Which biaxial strain in the (0001) plane gives Hf3P2S3 (P-62m) the wanted mean nearest-neighbour distance

Finding the biaxial strain in the (0001) plane at which the mean nearest-neighbour distance of Hf3P2S3 (P-62m) is 2.54 Å, within 0.01 Å, took several PBE calculations in Quantum ESPRESSO 7.5, which I describe below. The settings open to us are -4.5, -3, -1.5 and 0 %, and no other values can be run.

The first run, at 0 %, gave 2.57 Å.

The value so far was too high, and since stretching a crystal usually moves its atoms apart, the next setting had to lie on the side that corrects this. I chose −3 %, which gave 2.51 Å.

A linear estimate from the last two runs gives roughly −1.5 %, and since −1.5 % is the nearest available setting, I ran that and obtained 2.54 Å.

Since this lies within the tolerance, the search was complete after three runs.